The question addressed here is at which pressure the minimum optical phonon frequency of TiCoSb (half-Heusler) reaches 248.59 cm⁻¹, within 0.70 cm⁻¹, and it is answered by PBEsol calculations in the unnamed code. Calculations are available only at 0, 2, 4 and 6 GPa, so the answer can be given only in terms of these settings.

The first setting tried is 0 GPa, which gives 238.61 cm⁻¹.

The opening run used a setting at the limit of the range, and its value turned out to be too low. This left only one side of the range open, so the search moved on to 4 GPa, where the value was 248.56 cm⁻¹.

The result is thus within the tolerance, which concludes the search after two runs.